Among 11 elemental crystals, we look for a longitudinal speed of sound of 5.6 km/s within 0.1 km/s, computing each candidate with PET-OMat-S in UPET 0.3.1.

We take the volume per atom of each candidate from earlier calculations and collect it in the table below.

```
candidate,structure,volume per atom (Å³)
Co,fcc,10.868
Mg,P6_3/mmc,22.764
Ru,hcp,13.770
Se,Pm-3m,22.785
Pt,fcc,15.626
As,Pm-3m,20.379
Cu,fcc,11.782
S,Pm-3m,17.231
Ti,fcc,17.235
Ge,I4_1/amd,19.346
Co,hcp,10.791
```

Among elemental crystals, a larger volume per atom has mostly gone together with a lower longitudinal speed of sound in earlier results, and the search makes use of this.

We start with Ti. The calculation gives 5.3 km/s.

To raise the result, we pick Pt, whose volume per atom is smaller at 15.626 Å³. The calculation gives 3.9 km/s.

Against the rule of thumb, Pt takes us further from the target, so the volume per atom alone does not decide. The search goes on. Since the result is too low, we go to a smaller volume per atom: Co (hcp), at 10.791 Å³, gives 5.5 km/s.

This crystal matches the target of 5.6 km/s, and the search stops after three runs.